# Screening crystals of space group C2/m that contain germanium by band gap

Here the question is which of 8 crystals of space group C2/m that contain germanium has a band gap of 0.56 eV, within 0.04 eV. To answer it, I calculate the band gap with AM05 in VASP 6.6.1, one crystal at a time. The geometries were fixed in advance by a relaxation with PBE, and these calculations used them as they were.

As a guide, here is the known mean atomic mass of each candidate.

| candidate | mean atomic mass (u) |
|---|---|
| SiGe4 | 64 |
| WMoSi2Ge2 | 80 |
| Si2Ge | 43 |
| Ge4Sn | 82 |
| MgGeO3 | 29 |
| ZrSi3Ge2N8 | 31 |
| Si4Ge | 37 |
| Ge4C | 61 |

For crystals of space group C2/m that contain germanium, earlier results suggest that the band gap is mostly smaller where the mean atomic mass is higher. I let this guide the search.

I start with SiGe4, whose band gap comes out as 0.24 eV. To bring the value up, I go to a crystal with a lower mean atomic mass: Ge4C (61 u). It gives 0.00 eV. The rule of thumb fails for Ge4C: its result lies further from the target. So the mean atomic mass is only part of the picture, and I keep searching. To bring the value up, I go to a crystal with a lower mean atomic mass: Si4Ge (37 u). It gives 0.54 eV. That matches the target of 0.56 eV, and I stop after three runs.